The task is to find the biaxial strain in the (001) plane at which Sn3Pb5Se8 (P2/m) has a strain normal to the plane of 0.740 %, within 0.100 %. The calculations are carried out with optB88-vdW in CP2K. The runs are restricted to -2, -1, +1 and +2 %, and no other settings can be used.

A first run at +1 % yields −0.659 %. Our value is too low. It is known that a crystal that is stretched in a plane usually gets thinner across it, so the search continues with −2 %. This gives 1.401 %.

A linear estimate from the last two runs puts the target at about −1.0 %. The nearest setting we can use is −1 %, giving 0.697 %. The target of 0.740 % is met within the tolerance, and the search ends here.

The runs discussed so far are summarised below, in the order in which they were performed.

```
strain (%)  normal strain (%)
1                      −0.659
−2                      1.401
−1                      0.697
```